For 10 crystals that contain indium, the band gap is computed one by one with HSE06@PBE using GPAW, until a value of 1.747 eV within 0.040 eV is found. The crystal structures were relaxed beforehand with r2SCAN+D3(BJ). The following table gives the mean atomic mass, already known, for every candidate.

```
candidate    structure  mean atomic mass (u)
GaInSeS            R3m                  73.9
InTe             P-6m2                 121.2
Ga3InSe4            Cm                  80.0
GaIn3Te4            Pm                 115.6
In8Se5S3            Cm                  88.1
In4Te2SeS           Cm                 103.2
In2SeS           P-3m1                  85.2
Ga2InSe3            Cm                  81.9
Ga4In2Se3S3         Cm                  70.1
InBr3             C2/m                  88.6
```

Among crystals that contain indium, those with a higher mean atomic mass have mostly been found to have a smaller band gap. The choice is guided accordingly. For InTe, the first candidate, a band gap of 0.872 eV is calculated. Since the result is too low, a lower mean atomic mass is required. The candidate In4Te2SeS (103.2 u) gives 0.585 eV. Contrary to the rule of thumb, the result for In4Te2SeS moved away from the target. The mean atomic mass is therefore not a sufficient guide, and the search is continued. As the value lies below the target, Ga3InSe4 is selected, having a lower mean atomic mass of 80.0 u. It gives 1.407 eV. By a straight line through the last two points, the target lies near a mean atomic mass of 70.4 u. Ga4In2Se3S3, with 70.1 u, comes closest and gives 1.729 eV. This crystal is accordingly taken as the one that was looked for, and no further crystals are examined.